Our task is to find, among 12 crystals that contain sulfur, a crystal whose effective electron mass is 1.496 mₑ, within 0.020 mₑ. Each candidate is calculated in turn with PBE+D3(BJ), using VASP.

Earlier calculations have already provided the minimum direct gap for all candidates. They are collected in the following table.

```json
[
  {"candidate": "Hg3Bi2S2Cl8 (C2/m)", "minimum direct gap (eV)": 2.997},
  {"candidate": "CdSnS2 (R3m)", "minimum direct gap (eV)": 0.685},
  {"candidate": "WMoTeS3 (Pmn2_1)", "minimum direct gap (eV)": 1.234},
  {"candidate": "GeSn3S8 (P2/m)", "minimum direct gap (eV)": 1.000},
  {"candidate": "ZrHf2TiS8 (C2/m)", "minimum direct gap (eV)": 0.346},
  {"candidate": "InS (P6_3mc)", "minimum direct gap (eV)": 0.779},
  {"candidate": "GaInSeS (Pm)", "minimum direct gap (eV)": 0.703},
  {"candidate": "Al4TeSeS2 (R3m)", "minimum direct gap (eV)": 1.152},
  {"candidate": "Al4Se3S (P-6m2)", "minimum direct gap (eV)": 2.119},
  {"candidate": "HgS (P3_221)", "minimum direct gap (eV)": 1.251},
  {"candidate": "Hf5Se2S8 (P-3m1)", "minimum direct gap (eV)": 1.297},
  {"candidate": "Ag2Bi2SO3 (Imm2)", "minimum direct gap (eV)": 0.464}
]
```

Earlier results for crystals that contain sulfur show that those with a larger minimum direct gap mostly have a larger effective electron mass. We use this to guide the choice. The search opens with WMoTeS3. Its effective electron mass is 0.592 mₑ. The result is below the target. We therefore try Hg3Bi2S2Cl8, with a larger minimum direct gap of 2.997 eV, and obtain 1.510 mₑ. The search is finished, since this crystal comes close enough to 1.496 mₑ. It took two runs.